## Tuning the density of In4Te2SeS (P3m1) by biaxial strain in the (0001) plane

At what biaxial strain in the (0001) plane is the density of In4Te2SeS (P3m1) equal to 5.566 g/cm³, within 0.010 g/cm³? PBE+D3(BJ) calculations in VASP give the answer. The available settings are -3, -2, -1 and 0 %, and no others can be run.

The search starts at 0 %, with a result of 5.428 g/cm³. The value so far is too low. Since stretching a crystal usually lowers its density, the next setting is −1 %. It gives 5.493 g/cm³. By a straight line through the last two points, the target lies at about −2.1 %. −2 % is the nearest setting and gives 5.568 g/cm³. Close enough to the target. Search finished after three runs.